Our goal is a crystal with a Debye temperature of 434.12 K, within 20.00 K, among 10 crystals of space group Pm-3m that contain boron. With PBEsol in VASP, we calculate one candidate at a time until we find one.

The mean atomic mass of every candidate is known in advance and is given in the following table.

| candidate | mean atomic mass (u) |
|---|---|
| NdB6 | 30 |
| Sc3InB | 52 |
| CaB6 | 15 |
| KB6 | 15 |
| TaNb3B4 | 63 |
| EuB6 | 31 |
| BaB6 | 29 |
| HfRh3B | 100 |
| Sc3TlB | 70 |
| Hf3PbB | 151 |

Earlier results for crystals of space group Pm-3m that contain boron show that those with a higher mean atomic mass mostly have a lower Debye temperature, and we use this to guide the choice of candidates.

The first candidate is KB6, and the calculation gives 991.56 K.

Since we are above the target, the next candidate should have a higher mean atomic mass. We choose HfRh3B, whose mean atomic mass is 100 u, and get 426.51 K.

This is the crystal we wanted, found after two runs.